Search among crystals of space group Amm2 that contain nickel for a target bulk modulus

The aim is to find, among 11 crystals of space group Amm2 that contain nickel, one with a bulk modulus of 149.17 GPa, within 3.00 GPa. Candidates are calculated one at a time with SevenNet-0 in SevenNet. Values of the mean nearest-neighbour distance from earlier calculations are collected below for all candidates.

```
candidate      mean nearest-neighbour distance (Å)
NiCu2Sn                                     2.5993
MnFeNi9Pt                                   2.4678
Hf3CoNiSi3                                  2.4550
Zr3Ti3Al2Ni                                 2.6939
LiNi3Cu3Sn                                  2.5283
Zr2HfTi3Al2Ni                               2.6939
LaCeNi5Cu5                                  2.5357
MnFe2Co2Ni7                                 2.4487
MnNi2Pd3Ge3                                 2.4893
CoNiCu4Sn2                                  2.5869
Ce2Ni5Cu5                                   2.5253
```

For crystals of space group Amm2 that contain nickel, earlier results indicate that the bulk modulus is mostly lower where the mean nearest-neighbour distance is larger, which informs the choice of candidate.

The first candidate is Zr3Ti3Al2Ni, with a bulk modulus of 97.78 GPa. Since the result is too low, LaCeNi5Cu5 is chosen for its smaller mean nearest-neighbour distance (2.5357 Å). It gives 122.55 GPa. MnFe2Co2Ni7 follows, as its mean nearest-neighbour distance of 2.4487 Å is smaller and the last result was too low. The result is 149.63 GPa. Here the result falls within the tolerance, identifying this crystal as the one looked for.